Reaching a set volume per atom in Co3Ni (P2/m) by adjusting the strain along [001] under uniaxial stress

Which strain along [001] under uniaxial stress brings the volume per atom of Co3Ni (P2/m) to 10.37 Å³, give or take 0.01 Å³? The answer comes from PBEsol calculations in VASP 6.6.1. At present, the runs are limited to 0, +0.5, +1 and +1.5 %.

A first calculation at 0 % yields 10.34 Å³. The value so far is too low. Since stretching a crystal usually gives it more volume, the next run uses +1 %, which gives 10.40 Å³. By a linear estimate from the last two runs, the target lies at about +0.50 %. Running at +0.5 %, the nearest available setting, gives 10.37 Å³. This is within the tolerance, so the search ends here.